Finding the biaxial strain in the (001) plane that gives ZrNbN2 (P4/mmm) a desired volume per atom

For ZrNbN2 (P4/mmm), the biaxial strain in the (001) plane is sought at which its volume per atom comes to 10.774 Å³, within 0.040 Å³, by means of revPBE calculations performed with VASP 6.6.1. Calculations are available only at -4.5, -3, -1.5 and 0 %, so the answer can be given only in terms of these settings.

The first setting tried is 0 %, which gives 11.566 Å³. The present value is too high. Given that stretching a crystal usually gives it more volume, the appropriate step is towards −3 %, and the run at that setting returned 11.035 Å³. A straight line through the last two runs reaches the target at about −4.5 %. The nearest available setting is −4.5 %, which gives 10.769 Å³. The result is thus within the tolerance, which concludes the search after three runs.